## The biaxial strain in the (10-10) plane that gives BeO (wurtzite) a chosen volume per atom

At which biaxial strain in the (10-10) plane does the volume per atom of BeO (wurtzite) reach 6.89 Å³? A deviation of 0.01 Å³ is allowed. The runs use revPBE+D3(BJ) in SIESTA. The settings at which a calculation may be performed are restricted to 0, +0.8, +1.6 and +2.4 %.

The first result is 6.94 Å³. It comes from the run at +0.8 %.

So far the result was too high. It is known that stretching a crystal usually gives it more volume. That pointed to 0 % as the next setting. The run gave 6.89 Å³.

The value is close enough to the target. No further runs are needed.